Screening films with (010) faces that contain phosphorus for a target work function

The goal is a work function of 4.88 eV, within 0.03 eV. We test 12 films with (010) faces that contain phosphorus one by one, using PBEsol in the unnamed plane-wave code.

Known values of mean nearest-neighbour distance from earlier calculations:

```
candidate          crystal structure                    film  mean nearest-neighbour distance (Å)
MnCoP(010)                      Pnma                   3.4 Å                                2.248
TaNbP2(010)                       Pc                  18.7 Å                                2.485
Ni2AsP(010)                     C2/m                   8.7 Å                                2.223
Nb2AsP(010)                     Imm2                  11.9 Å                                2.514
ZnP2(010)                     Pna2_1                   5.1 Å                                2.210
Mn2CoNiP2(010)                P2_1/m                   5.1 Å                                2.218
Nb4As3P(010)                      Cm                   8.5 Å                                2.507
Nb10Bi6As9P5(010)                  –  8 Å, Bi at the surface                                2.558
AuPd2P(010)                        –  7 Å, Au at the surface                                2.317
Nb10Sb6As9P5(010)                  –  8 Å, Sb at the surface                                2.552
TaNbAsP(010)                    Imm2                  10.2 Å                                2.511
Ta2Mo2AsP3(010)                   Cm                   6.6 Å                                2.432
```

In earlier results for films with (010) faces that contain phosphorus, a smaller work function mostly comes with a larger mean nearest-neighbour distance. Candidates are chosen with this in mind.

For MnCoP(010), the first candidate, the work function is 4.63 eV. Below the target, the search moves to a smaller mean nearest-neighbour distance and takes ZnP2(010) (2.210 Å). This gives 4.89 eV. The result is close enough to 4.88 eV, so this is the crystal looked for.